# The band gap of Al2AsP (P3m1) as a function of biaxial strain in the (0001) plane, with a search for a target value

For Al2AsP (P3m1), I want the biaxial strain in the (0001) plane that puts the band gap at 2.076 eV, within 0.006 eV. The runs use HSE06@PBE in GPAW. The calculations start from structures previously relaxed with r2SCAN. I could only run the calculations at -0.75, 0, +0.75 and +1.5 %.

The first run, at 0 %, gives 2.022 eV. The result lies below the target, but the direction is not yet clear from one run, so I try +1.5 %. That gives 2.091 eV. The results at 0 % and +1.5 % bracket the target. At +0.75 %, between the two, I get 2.076 eV. That is close enough to the target of 2.076 eV, and the search ends here.